## Search over pressure for a wanted mean nearest-neighbour distance of BAs (zinc blende)

Here the pressure is varied until the calculated mean nearest-neighbour distance of BAs (zinc blende) lies within 0.003 Å of 2.058 Å. All runs use PBE in VASP. No runs can be made between the listed settings, which are 0, 3, 6, 9 and 12 GPa.

Starting at 9 GPa, the workflow obtains 2.044 Å.
The value obtained so far is too low. Because pressure usually brings the atoms closer together, the search moves to 6 GPa, which gives 2.057 Å.
The result is within the tolerance, so the workflow accepts it and stops the search.